Tuning the shortest interatomic distance of TiB2 (P6/mmm) by biaxial strain in the plane normal to [001]

At which biaxial strain in the plane normal to [001] does the shortest interatomic distance of TiB2 (P6/mmm) reach 1.780 Å, within 0.003 Å? Calculations with PBEsol in the unnamed code answer this. Values are available at -4.37, -4.21, -0.51, 0, +0.22, +2.11, +2.59, +2.84 and +4.37 %. Other settings have no entries.

The first run, at 0 %, gives 1.742 Å. So far the result is too low. We know that stretching a crystal usually moves its atoms apart. This points to +2.84 %, which gives 1.792 Å.

A linear estimate from the last two runs gives about +2.16 %. We run at the nearest setting, +2.11 %, and get 1.779 Å. This is within the tolerance. The search ends here.